optB88-vdW calculations in CP2K, one candidate at a time, seek an estimated Vickers hardness of 19 GPa (within 1 GPa) among 9 crystals with the zinc-blende structure.

The table lists the bulk modulus of each candidate, as obtained in earlier calculations.

\begin{tabular}{lr}
\hline
candidate & bulk modulus (GPa) \\
\hline
AlN & 192.3 \\
GaN & 169.7 \\
GaAs & 58.7 \\
SnC & 112.4 \\
AlSb & 48.5 \\
AlAs & 67.1 \\
GaP & 76.0 \\
AlP & 82.3 \\
SiGe & 71.0 \\
\hline
\end{tabular}

Earlier results for crystals with the zinc-blende structure show that a higher bulk modulus mostly goes with a higher estimated Vickers hardness. This guides the choice among the candidates.

1. The first candidate is GaP, with an estimated Vickers hardness of 8 GPa.
2. This is too low, so a crystal with a higher bulk modulus comes next: GaN, with 169.7 GPa. It gives 15 GPa.
3. The result is too low, so AlN follows, with a higher bulk modulus of 192.3 GPa. It yields 19 GPa.

The value falls inside the tolerance, so the search stops with this crystal.